# Finding the biaxial strain in the (001) plane that gives Sr2NbRuO6 (I4/m) a chosen in-plane stress

At what biaxial strain in the (001) plane does the in-plane stress of Sr2NbRuO6 (I4/m) reach 5.56 GPa, to within 0.50 GPa? We answer this with calculations using PBEsol+D3(BJ)-ATM in the unnamed code. The runs are restricted to -1.5, -0.75, +0.75 and +1.5 %, and no other settings can be used.

The first calculation is made at -0.75 % and gives -2.54 GPa. At this stage the value is too low. We know that more stretching needs more tensile stress, so we move to +0.75 % and obtain 2.72 GPa. A linear estimate from the last two runs puts the target at about +1.56 %. The nearest setting we can use is +1.5 %, giving 5.26 GPa. This result is close enough to the target, so no further runs are needed.